For SiSnC2 (P-4m2), the mean nearest-neighbour distance depends on the biaxial strain in the (001) plane. Using PBE in VASP 6.6.1, we search for the biaxial strain in the (001) plane that gives 2.017 Å, within 0.001 Å. Consider only 0, +0.8, +1.6 and +2.4 %, since runs at any other setting are not possible here.

At 0 %, the calculation yields 1.996 Å. With the value too low, the next setting is chosen on the side indicated by the fact that stretching a crystal usually moves its atoms apart. This is +0.8 %, and the result is 2.003 Å. From the last two runs, a linear estimate gives +2.40 %. The run at the nearest setting, +2.4 %, yields 2.017 Å. Since this agrees with the target 2.017 Å within the tolerance, the search stops here.